I search for the biaxial strain in the (100) plane that brings the volume per atom of ScAlN2 (P4/mmm) to 10.6 Å³ ± 0.1 Å³, calculating with PBE in CP2K 2026.2. The settings I can compute are limited to -1.5, 0, +1.5 and +3 %.

Starting at 0 %, I get 10.2 Å³. Result so far: too low. It is known that stretching a crystal usually gives it more volume, which points to +1.5 %. That run gives 10.4 Å³. Fitting a straight line to the last two runs, I expect the target near +3.0 %. The run at +3 %, the nearest option, gives 10.7 Å³. That is within the tolerance, so the search ends here.